Finding the share of Nb replaced by V that gives Nb6CoRh (Pm-3) a chosen lattice parameter a

Which share of Nb replaced by V gives Nb6CoRh (Pm-3) a lattice parameter a of 5.15 Å? The tolerance is 0.02 Å. Runs with PET-OMat-S in UPET settle this. Only the settings 0, 16.7, 50, 83.3 and 100 % are available for runs.

At 50 % the result is 4.94 Å.

This falls short of the target. A second setting is tried to see the trend. At 83.3 % the result is 4.80 Å.

A straight line through the two latest points reaches the target at roughly 0 %. The setting 0 % comes closest. The run there gives 5.14 Å.

The tolerance is met. The search is complete after three runs.